**Biaxial strain in the (110) plane as a handle on the density of TaAl3 (I4/mmm)**

Here's a search for the biaxial strain in the (110) plane at which TaAl3 (I4/mmm) has a density of 7.4 g/cm³ (tolerance 0.1 g/cm³). All runs are PET-OMAD-S, done in UPET. Runs are limited to -3.6, -2.4, -1.2 and 0 %, and no other settings are available.

The first run, at -1.2 %, gives 7.1 g/cm³.

As the value is too low and stretching a crystal usually lowers its density, the search shifts to -2.4 %. That run gave 7.2 g/cm³.

That moved the right way but not far enough, so the next run is further on, at -3.6 %. It gives 7.4 g/cm³.

This one is inside the tolerance, which ends the search.